Finding the biaxial strain in the (001) plane that gives ZnSnAs2 (I-42d) the wanted maximum zone-centre phonon frequency without LO shift

Our question is this: which biaxial strain in the (001) plane brings the maximum zone-centre phonon frequency without LO shift of ZnSnAs2 (I-42d) to 256.3 cm⁻¹, to within 0.6 cm⁻¹? To find out, we run calculations with LDA in CP2K. We can only run the calculations at the following settings: -1, -0.5, 0, +0.5 and +1 %. Values in between are not available.

Our first run is at 0 %. It gives 251.6 cm⁻¹. Since the value is too low and we do not yet know which way to go, we add a run at −1 %, which gives 257.4 cm⁻¹. The target is somewhere between the results at −1 % and 0 %. A run at −0.5 %, between them, gives 254.5 cm⁻¹. Between −1 % and −0.5 % there are no other settings to try, and the target of 256.3 cm⁻¹ falls between their results. Neither result is within the tolerance, though. The best we have is −1 %, at 257.4 cm⁻¹. A straight-line estimate puts the target at about −0.81 %.